### Finding the biaxial strain in the (010) plane at which ZrTi3O8 (P2/m) reaches a target mean nearest-neighbour distance

For ZrTi3O8 (P2/m), the biaxial strain in the (010) plane giving a mean nearest-neighbour distance of 1.925 Å within 0.002 Å is located with r2SCAN calculations in the unnamed code. Runs exist for -3, -2, -1 and 0 % and for no other setting.

Starting at 0 %, the result is 1.972 Å. -2 % is chosen next because the value is too high and stretching a crystal usually moves its atoms apart. It gives 1.940 Å. A linear estimate from the last two runs puts the target at about -2.9 %. The nearest setting available is -3 %, which gives 1.926 Å. This lies within tolerance, so the search stops after three runs.